### Finding the pressure that gives CoCuAu (P3m1) its target lattice parameter c

We want the pressure at which the lattice parameter c of CoCuAu (P3m1) comes to 12.6662 Å, give or take 0.0100 Å, and we are finding it with PBE in VASP. Only 0, 2.5, 5, 7.5 and 10 GPa are open to us as settings for the runs.

The first run, at 0 GPa, gives 12.9538 Å. So far the result is too high. Since pressure usually shortens the lattice parameters, we moved to 5 GPa next, and that gave 12.7940 Å. A linear estimate from the last two runs points to about 9.0 GPa. The nearest available setting is 10 GPa, and it gives 12.6606 Å. That result falls inside the tolerance, which completes the search.

Here are all the runs so far, in the order they were made.

```
pressure (GPa)    c (Å)
0               12.9538
5               12.7940
10              12.6606
```